## Candidates from crystals that contain iron for a required net spin moment per atom

The task is to pick out, from 11 crystals that contain iron, a crystal whose net spin moment per atom is 1.537 μB within 0.060 μB. Candidates are run one after another with r2SCAN in GPAW.

The candidates and their densities of states near the Fermi level, known from earlier runs:

| candidate | structure | DOS within 0.2 eV of the Fermi level (states/eV per atom) |
|---|---|---|
| Ba2NbFeO6 | P4/mmm | 0.141 |
| LuFe2BiO6 | P4/mmm | 0.355 |
| Fe5Co2Ni2Pt | P4mm | 0.657 |
| Sc2FeRuO6 | C2/m | 0.253 |
| FeTe | rock salt | 2.254 |
| FeCo3Ge | Cmcm | 0.487 |
| MnFeBi | P-62m | 0.611 |
| FeCo2Pd | C2/m | 0.685 |
| MnFe2PdPt2 | P4/mmm | 0.601 |
| FeCoNiPt | P4mm | 0.543 |
| Fe3Co2Ni | P4/mmm | 0.808 |

In earlier results for crystals that contain iron, a larger net spin moment per atom was mostly found together with a higher density of states near the Fermi level. This steers the choice.

First candidate: FeTe, net spin moment per atom 1.776 μB. Too high, so next a crystal with a lower density of states near the Fermi level: Fe3Co2Ni (density of states near the Fermi level 0.808 states/eV per atom), which gives 2.247 μB. Fe3Co2Ni breaks the rule of thumb, moving away from the target. So the density of states near the Fermi level does not settle the matter by itself. Carrying on. Going to a lower density of states near the Fermi level because the value is too high: Ba2NbFeO6, density of states near the Fermi level 0.141 states/eV per atom, result 0.475 μB. From a linear estimate the target should lie at a density of states near the Fermi level of about 0.541 states/eV per atom. The nearest candidate still untried is FeCoNiPt, at 0.543 states/eV per atom, which gives 1.562 μB. Match found: this is the crystal that was looked for. Search closed.